## Controlling the volume per atom of Ta3Nb2N5 (Amm2) by biaxial strain in the (001) plane

The question is at which biaxial strain in the (001) plane the volume per atom of Ta3Nb2N5 (Amm2) reaches 10.639 Å³, within 0.020 Å³. Calculations with PBEsol in the unnamed code answer it. Calculations are available only at -1, -0.5, 0, +0.5 and +1 %, so the answer must be chosen from these settings.

The search begins at +0.5 % with a value of 10.720 Å³. The value so far is too high. Since stretching a crystal usually gives it more volume, the next run uses -0.5 %, which gives 10.568 Å³. A straight line through the last two runs reaches the target near -0.03 %. The nearest available setting, 0 %, gives 10.643 Å³. With 10.643 Å³ at 0 %, the target of 10.639 Å³ is met after three runs.

A complete list of the runs, in the order they were made, appears in the table below.

<table>
<tr><th>strain (%)</th><th>volume per atom (Å³)</th></tr>
<tr><td>0.5</td><td>10.720</td></tr>
<tr><td>-0.5</td><td>10.568</td></tr>
<tr><td>0</td><td>10.643</td></tr>
</table>